This entry records a search over biaxial strain in the (001) plane for ZrPbS (P4/nmm). The target is a volume per atom of 21.14 Å³, within 0.08 Å³, and each run is a PBE calculation in CP2K. The available runs cover -4.5, -3, -1.5 and 0 % and nothing in between.

My first calculation is at -1.5 %. It gives 22.19 Å³. At this point the value was too high, and it is known that stretching a crystal usually gives it more volume. Following that, I tried -4.5 %, which gave 21.15 Å³. That is within the tolerance, so I ended the search here after two runs.